Among 11 crystals that contain zirconium, which one has a maximum zone-centre phonon frequency without LO shift of 499.07 cm⁻¹, within 10.00 cm⁻¹? Calculations with PBE+D3(BJ) in VASP check one candidate at a time.

The mean nearest-neighbour distance of every candidate is known from earlier calculations. Here they are.

| candidate | structure | mean nearest-neighbour distance (Å) |
|---|---|---|
| ZrHfSe3S | P3m1 | 2.6322 |
| ZrSn4S10 | P-3m1 | 2.5767 |
| ZrPtSe4 | P2/m | 2.5828 |
| ZrHf2Se6 | P-31m | 2.6683 |
| ZrHfSe2S2 | Pm | 2.5785 |
| ZrTiI2N2 | Pmm2 | 2.3360 |
| ZrPI | P3m1 | 2.6937 |
| ZrHfSe3S | Pm | 2.6032 |
| ZrAg2WS4 | P3m1 | 2.4649 |
| CaZrI2O2 | P4mm | 2.5219 |
| ZrSnS4 | P-3m1 | 2.5688 |

We choose by mean nearest-neighbour distance. For crystals that contain zirconium, a larger mean nearest-neighbour distance has mostly gone with a lower maximum zone-centre phonon frequency without LO shift.

Start with ZrHfSe3S (Pm). The result is 299.28 cm⁻¹.

This is too low, so we need a smaller mean nearest-neighbour distance. ZrAg2WS4 has 2.4649 Å. Its result is 425.01 cm⁻¹.

Below the target. The next candidate, ZrTiI2N2, has a smaller mean nearest-neighbour distance of 2.3360 Å. It gives 653.23 cm⁻¹.

Answer: none. After three runs, the wanted mean nearest-neighbour distance should fall between 2.3360 Å and 2.4649 Å. None of the remaining candidates has a mean nearest-neighbour distance in that interval. The nearest result was ZrAg2WS4's, at 425.01 cm⁻¹.